# Finding the strain along [0001] under uniaxial stress that gives Ti2AlC (P6_3/mmc) the volume per atom we want

For Ti2AlC (P6_3/mmc), we look for the strain along [0001] under uniaxial stress that brings the volume per atom to 14.045 Å³, within 0.020 Å³. Each run uses r2SCAN in the unnamed code. The runs are limited to -2, -1, 0, +1 and +2 %, and nothing in between.

We begin with 0 %, which gives 13.856 Å³.
Right now we are too low. Here the physics helps: stretching a crystal usually gives it more volume. That points us to +1 %, which gives 13.952 Å³.
A straight line through the last two runs hits the target at about +2.0 %. The nearest setting we can use is +2 %, and it gives 14.050 Å³.
We are within the tolerance now, so we can stop. In total it takes three runs.